**A crystal with the wanted effective hole mass among crystals that contain arsenic**

Which of these 9 crystals that contain arsenic has an effective hole mass of 0.06 mₑ, within 0.01 mₑ? The effective hole mass is calculated with LDA in Quantum ESPRESSO, one candidate at a time. For the structures, we relied on a prior relaxation with PBEsol. Earlier calculations give the minimum direct gap of each candidate, listed below.

```
candidate,structure,minimum direct gap (eV)
Al5SbAs4,R3m,0.602
AlGa2InAs4,Pm,0.297
Ca6As3P,R-3m,0.848
Al2SbAs,F-43m,0.359
Al5As3P2,R3m,1.999
Al4AsP3,P-4m2,1.368
Al5InAs6,P3m1,0.881
Al2AsP,R3m,2.063
Al4AsP3,I-42m,1.405
```

The choice is guided by earlier results for crystals that contain arsenic, where the effective hole mass is mostly larger when the minimum direct gap is larger. The search begins with Ca6As3P, at 0.62 mₑ. That is too high, so next comes a crystal with a smaller minimum direct gap: AlGa2InAs4, at 0.297 eV. It gives 0.06 mₑ. That matches the target of 0.06 mₑ, so the search ends here.